## Adjustment of biaxial strain in the (0001) plane to reach the required volume per atom of TiMoN2 (P6_3/mmc)

Target: a volume per atom of 9.760 Å³ for TiMoN2 (P6_3/mmc), tolerance 0.020 Å³. Variable: biaxial strain in the (0001) plane. Calculations: PBE in VASP. The set of permitted settings is -3, -2, -1 and 0 %. Runs outside this set are not possible.

The first run, at 0 %, gives 9.924 Å³. The current value is too high. Since stretching a crystal usually gives it more volume, the next run uses -2 %. It gives 9.610 Å³. Drawing a straight line through the last two points puts the target near -1.0 %. The run at -1 %, the closest available setting, gives 9.766 Å³. Result accepted: 9.766 Å³ at -1 %. This meets the target after three runs.